### Locating the biaxial strain in the (010) plane that gives AlIn3AsP3 (Cm) a chosen minimum direct gap

The aim is to find the biaxial strain in the (010) plane at which the minimum direct gap of AlIn3AsP3 (Cm) reaches 0.867 eV, to within 0.010 eV. Calculations with LDA in SIESTA are used for this. All structures were relaxed with r2SCAN before these calculations. The available settings are limited to -1.2, 0, +1.2 and +2.4 %.

The search starts at -1.2 %, which gives 0.888 eV.

The first run used a setting at one end of the available range, and its value was too high. Only settings on one side therefore remain, and the next is 0 %, which gives 0.830 eV.

The search ends without a match. The target of 0.867 eV falls between the results for neighbouring settings -1.2 % and 0 %, yet both miss the tolerance. -1.2 % comes closest, with 0.888 eV, and linear interpolation puts the target near -0.8 %.